## Target band gap among crystals of space group C2

We look among 10 crystals of space group C2 for a band gap of 5.2 eV within 0.2 eV, calculating one candidate after another with PBEsol in GPAW 26.7.0.

From earlier calculations, the candidates have the following mean nearest-neighbour distances.

```
candidate	mean nearest-neighbour distance (Å)
TiNbSi2Ge2	2.5780
CsCdI2Br	3.0541
Ga2Ag2TeSe3	2.5039
Zn2Sn2AsP3	2.4100
In2CoAuSn6	2.6699
YScSi2O7	1.7361
Sn2Pb4TeSeS4	2.9107
ZrSi3O8	1.6565
HfTiSi2Ge2	2.6214
Zn4SiSn3As8	2.4349
```

Earlier results for crystals of space group C2 show that those with a larger mean nearest-neighbour distance mostly have a smaller band gap. This guides the choice.

The first run, for CsCdI2Br, gives 1.3 eV. The result is too low. Zn2Sn2AsP3, with the smaller mean nearest-neighbour distance of 2.4100 Å, follows and gives 0.6 eV. The rule of thumb fails for Zn2Sn2AsP3: its result is further from the target. Mean nearest-neighbour distance does not settle it, so the search continues. To raise the result, we choose a crystal with a smaller mean nearest-neighbour distance, ZrSi3O8 at 1.6565 Å, which gives 5.2 eV. So this crystal is the one sought.